Among 12 crystals of space group P-6m2, we look for a density of states near the Fermi level of 0.449 states/eV per atom with a tolerance of 0.020 states/eV per atom. The density of states near the Fermi level of each candidate is calculated with PBE in Quantum ESPRESSO, one at a time. All structures had first been relaxed with rev-vdW-DF2. The properties were then calculated with another method. We already know the mean atomic mass of each candidate. These values are listed here.

```
candidate  mean atomic mass (u)
TiReTe4                   124.1
NbWTe4                    131.2
CdSiO2                     43.1
BeSiAs2                    46.7
BeSiP2                     24.8
CrWP2I2                    91.9
TiWP2I2                    91.2
WMoP2I2                    99.3
TiReSe4                    91.7
TiReS4                     60.4
CdSiSe2                    74.6
BeSiN2                     16.3
```

To decide which candidate to try, we use what is known about crystals of space group P-6m2. Earlier results show that those with a higher mean atomic mass mostly have a higher density of states near the Fermi level. Candidate 1 is TiWP2I2, with a calculated density of states near the Fermi level of 1.338 states/eV per atom. To lower the result, we choose a lower mean atomic mass. The candidate BeSiP2 (24.8 u) gives 0.460 states/eV per atom. The value is within the tolerance. This crystal is therefore the one sought, and the search ends after two runs.